Search for a target refractive index among crystals that contain lithium

The aim is to find which of 9 crystals that contain lithium has a refractive index of 1.90, within 0.02. The refractive index is calculated for one candidate at a time with PBEsol in VASP 6.6.1.

For each candidate, the band gap is already known from earlier calculations and is shown in the table.

```
candidate  structure  band gap (eV)
LiScO2      I4_1/amd           3.87
Li4SeS        P4/mmm           2.80
KLiTe         P4/nmm           2.47
Li2TaNbO6     P4/mmm           1.57
LiZnInS2       I-4m2           1.38
Li4Br3Cl       Pm-3m           5.27
KLiZnS2        I-4m2           2.52
Li5AgI6         P31m           3.44
LiHgAs3O6         R3           2.06
```

The choice was guided by earlier results for crystals that contain lithium, in which a larger band gap mostly comes with a lower refractive index.

1. For the first candidate, LiHgAs3O6, the result is 2.03.
2. Because the result is too high, KLiZnS2 is calculated next, as its band gap of 2.52 eV is larger. It gives 2.13.
3. The rule of thumb fails for KLiZnS2, whose result is further from the target. So the band gap is not the only relevant quantity. Since the value is too high, the next candidate should have a larger band gap. Li5AgI6 (3.44 eV) is chosen and gives 1.89.

The result matches the target of 1.90, so this is the crystal sought. The search took three runs.